Determination of the biaxial strain in the (0001) plane that gives GaBSbAs (R3m) the required Debye temperature

The question addressed here is which biaxial strain in the (0001) plane gives GaBSbAs (R3m) a Debye temperature of 383.46 K, with a tolerance of 0.50 K. The answer is obtained from PBEsol calculations in Quantum ESPRESSO. Calculations are available only at the following settings: 0, +0.8, +1.6 and +2.4 %.

At 0 %, the starting point, the calculation returns 386.81 K.

With the first run placed at the limit of the range and its value above the target, the choice of direction is fixed. The workflow proceeds to +1.6 %, for which the result is 380.34 K.

On a linear estimate from the last two runs, the target lies near +0.83 %. The closest setting available is +0.8 %, and the result there is 383.71 K.

This result is within the tolerance, and the search ends after three runs.

The runs described above are listed below in the order in which they were performed.

```json
[
  {"strain (%)": 0, "elastic Debye temperature (K)": 386.81},
  {"strain (%)": 1.6, "elastic Debye temperature (K)": 380.34},
  {"strain (%)": 0.8, "elastic Debye temperature (K)": 383.71}
]
```